At which biaxial strain in the (001) plane does the band gap of Ba2SnO4 (I4/mmm) reach 2.16 eV, within 0.01 eV? Calculations with optB88-vdW in CP2K answer this. Calculations are available only at the following settings: -1.6, -0.8, 0, +0.8 and +1.6 %.

At 0 %, the result is 2.27 eV. This is too high, and one run does not show which way to go. A second run at −1.6 % gives 2.38 eV. The linear estimate from the last two runs is about +1.60 %. We take +1.6 %, the nearest setting available, and obtain 2.15 eV. That falls within the tolerance, which ends the search. It took three runs in total.

For reference, the runs are repeated below in the sequence in which they were performed.

```
strain (%)  band gap (eV)
0                    2.27
−1.6                 2.38
1.6                  2.15
```